The target is a minimum direct gap of 1.67 eV for AlSb (zinc blende), with a tolerance of 0.07 eV. The pressure is varied, and each setting is calculated with r2SCAN in the unnamed code. Only the values -2, -1, 0, 0.9, 2.1, 4.5, 9, 15, 22.5 and 30 GPa can be sampled in the calculations.

At 0.9 GPa, the first run gives 2.16 eV. Too high so far. To find the direction, a second run is made at 0 GPa, giving 2.03 eV. From a straight line through the last two points, the target lies at about -2.49 GPa. The run at -2 GPa gives 1.70 eV. The value is within the tolerance. No further runs are needed. The search took three runs.